**Finding the biaxial strain in the (110) plane at which CaC2 (I4/mmm) reaches a target density**

At which biaxial strain in the (110) plane does the density of CaC2 (I4/mmm) come to 2.377 g/cm³, within 0.010 g/cm³? This question is answered here with PET-OMAD-S calculations in UPET. Only the settings -3.6, -2.4, -1.2 and 0 % were available for the runs.

The first run, at -2.4 %, gives 2.397 g/cm³.

Physics gives a clear hint here: stretching a crystal usually lowers its density. With the value too high, the next setting to try was 0 %, and it produced 2.303 g/cm³.

The target lies between the results at -2.4 % and 0 %, so the next run was made at -1.2 %, between the two, and it gives 2.347 g/cm³.

Neither -2.4 % nor -1.2 % meets the tolerance, although the target of 2.377 g/cm³ lies between their results and the two settings are neighbours. The closest result is 2.397 g/cm³, from -2.4 %. Drawing a straight line between both results gives about -1.9 % for the target.